# Finding the strain along [1-100] under uniaxial stress at which HgCdSe2 (P3m1) reaches a chosen volume per atom

We wish to determine the strain along [1-100] under uniaxial stress that brings the volume per atom of HgCdSe2 (P3m1) to 30.415 Å³, to within 0.010 Å³. The calculations are made in SIESTA with PBE. Only the settings -1.5, -0.75, 0, +0.75 and +1.5 % are available for the calculations.

The first run, at −0.75 %, gives 30.473 Å³.

The value so far is too high. We know that stretching a crystal usually gives it more volume, so the next setting to try is −1.5 %. It gives 30.412 Å³.

With this result the target is met within the tolerance. In total the search required two runs.